This section locates the strain along [11-20] under uniaxial stress at which the calculated transverse strain of ZnS (P6_3mc) equals -0.308 %, within 0.070 %. All runs use Stillinger-Weber in LAMMPS. Only the settings -2, -1, +1 and +2 % are admissible for the calculations.

At +2 %, the initial calculation yields -0.698 %. The value obtained so far is too low. It is known that a crystal that is stretched in one direction usually shrinks across it, so the search moves to -1 % and obtains 0.389 %.

The last two results, joined by a straight line, meet the target at roughly +0.9 %. At +1 %, the nearest setting, the calculation yields -0.354 %. This lies within the tolerance, and the search ends after three runs.